This section asks which pressure gives CaAl2SnO6 (R32) a volume per atom of 9.576 Å³, within 0.040 Å³, and answers it with PBEsol calculations in GPAW 26.7.0. Calculations can be done at 0, 5, 10 and 15 GPa and at no other setting.

A first calculation at 15 GPa yields 9.353 Å³.

It is known that pressure lowers the volume per atom. With the current value too low, the search continues at 10 GPa, which yields 9.557 Å³.

The result lies close enough to 9.576 Å³, so the search stops after two runs.